**Screening crystals that contain zinc for a target bulk modulus**

Among 9 crystals that contain zinc, one with a bulk modulus of 87 GPa (tolerance 4 GPa) is sought. Candidates are calculated one after the other with PET-MAD-S 1.6 in UPET.

Previous calculations have established the volume per atom of each candidate. These values are collected here.

| candidate | structure | volume per atom (Å³) |
|---|---|---|
| HfZnCdPd | Pmmm | 17.5 |
| Zn3Be2Se4S | I-4m2 | 19.8 |
| Zn3CdTe4 | P-43m | 30.1 |
| Zn2AlAgSe3S | Cm | 22.8 |
| Zn4Cd8Te4Se5S3 | P1 | 27.8 |
| Rb3KZnP2 | R3m | 37.2 |
| Zn4TeSe2S | Pm | 23.3 |
| ZnSiN2 | P2_1/c | 10.8 |
| TiZnBr6 | R-3 | 26.4 |

In earlier results for crystals that contain zinc, crystals with a larger volume per atom were mostly found to have a lower bulk modulus. This is taken into account when selecting the next candidate.

1. We start with Rb3KZnP2, which gives 17 GPa.
2. Since the value is too low, the next candidate is TiZnBr6, with a smaller volume per atom of 26.4 Å³. Its result is 28 GPa.
3. This is too low, so a crystal with a smaller volume per atom is next: HfZnCdPd, whose volume per atom is 17.5 Å³. It gives 116 GPa.
4. Following a straight line through the last two results, the target should lie near a volume per atom of 20.4 Å³. The closest remaining candidate, Zn3Be2Se4S at 19.8 Å³, gives 69 GPa.

The search was stopped after four runs. Its rule, together with the values obtained, points to a volume per atom somewhere between 17.5 Å³ and 19.8 Å³, and no untried candidate lies there. The closest result was the one for Zn3Be2Se4S, which gave 69 GPa.